We want the biaxial strain in the (0001) plane at which CoNi2Si6 (P-3m1) has a strain normal to the plane of -0.405 %, give or take 0.090 %. To find it we run revPBE calculations with SIESTA. Keep in mind, though, that runs are possible at -1.5, -0.75, +0.75 and +1.5 % and nowhere in between.

First we try -1.5 %. That gives 0.989 %.

The value so far is too high, and since a crystal that is stretched in a plane usually gets thinner across it, the next setting to try is +0.75 %, which gives -0.362 %. This lands close enough to -0.405 %, so we are done after two runs.